**Search for a given minimum direct gap among crystals of three elements**

The question was which of 11 crystals of three elements had a minimum direct gap of 0.66 eV, within 0.07 eV. The minimum direct gap was calculated for one candidate at a time with r2SCAN in the unnamed code. The geometries used here came from an earlier relaxation with rVV10. The candidates are listed below with their known mean atomic mass.

| candidate | structure | mean atomic mass (u) |
|---|---|---|
| Sn2SeS | Amm2 | 87.1 |
| Sc4Te5Se | Cm | 89.7 |
| GeSnS2 | Pmn2_1 | 63.9 |
| Cd2SeS | Amm2 | 84.0 |
| AlB3N4 | C2/m | 14.4 |
| Lu2Ge2O5 | P-3m1 | 63.9 |
| GeSnS2 | Pmc2_1 | 63.9 |
| WMoO6 | Amm2 | 47.0 |
| Zr3Se2S4 | P-3m1 | 62.2 |
| MoSnS4 | P-6m2 | 57.1 |
| WMoO6 | P2_1/m | 47.0 |

The choice of candidates followed earlier results for crystals of three elements, in which a higher mean atomic mass mostly came with a smaller minimum direct gap.

The search began with MoSnS4, which gave 1.12 eV.

A candidate with a higher mean atomic mass was needed because the result was too high. Lu2Ge2O5, with 63.9 u, gave 1.10 eV.

The result was too high, so a crystal with a higher mean atomic mass was taken next: Cd2SeS, whose mean atomic mass is 84.0 u. It gave 1.01 eV.

To bring the value down, Sc4Te5Se was calculated next, its mean atomic mass being 89.7 u and thus higher. The result was 0.65 eV.

The search ended here, since this was the crystal that had been sought.